At what biaxial strain in its plane does the film height of InSnBiTe4 (single layer) reach 10.821 Å, within 0.010 Å? Calculations with MACE-MPA-0 in MACE 0.3.16 are used to answer this. The available settings are limited to -0.75, 0, +0.75 and +1.5 %.

The search begins at 0 %, with a result of 11.010 Å. The value is above the target. Since a single run gives no direction, a second run follows at +1.5 %, with 10.825 Å. With this result inside the tolerance, the search is complete after two runs.